Finding the biaxial strain in the (0001) plane that gives In2Ni3Cu (P-6m2) a chosen volume per atom

At which biaxial strain in the (0001) plane does the volume per atom of In2Ni3Cu (P-6m2) reach 16.12 Å³, within 0.02 Å³? Calculations with SevenNet-l3i5 in SevenNet answer this. Calculations are available only at the following settings: -1, -0.5, 0, +0.5 and +1 %.

A first run at +1 % yields 16.21 Å³. The value so far is too high. Since stretching a crystal usually gives it more volume, the next setting should lie on the side this indicates, so we try 0 %. It gives 16.01 Å³. Taking the last two runs and joining them with a straight line, we expect the target at roughly +0.55 %. The closest available setting, +0.5 %, gives 16.11 Å³. The search therefore ends after three runs, since the result is within the tolerance.